Suppose we need an elastic constant C13 of 75 GPa, within 4 GPa, and have 15 crystals of space group P4/nmm that contain nitrogen to choose from. Using PET-MAD-S 1.6 in UPET, we calculate the elastic constant C13 of one candidate after another.

We start from the formation energy values of the candidates, which come from earlier calculations:

```
candidate	formation energy (eV/atom)
AlMoN	-0.26
RuWN	-0.08
TiWN	-0.38
SrRuN2	-0.27
ThNCl	-2.48
TiNbN2	-1.58
ZrHfN2	-1.95
TaRuN	-0.73
TaAlN	-0.73
TaNbN	-0.86
HfTiN2	-1.94
SrSiN2	-1.11
InAlN2	-0.54
YInN2	-0.99
VAlN	-0.70
```

We can use a trend from earlier results: in crystals of space group P4/nmm that contain nitrogen, a higher formation energy usually comes with a higher elastic constant C13.

First comes TaNbN: 152 GPa. The result is above the target, so we move to a lower formation energy. The crystal ZrHfN2, at -1.95 eV/atom, gives 76 GPa. This crystal meets the target within the tolerance, and the search ends after two runs.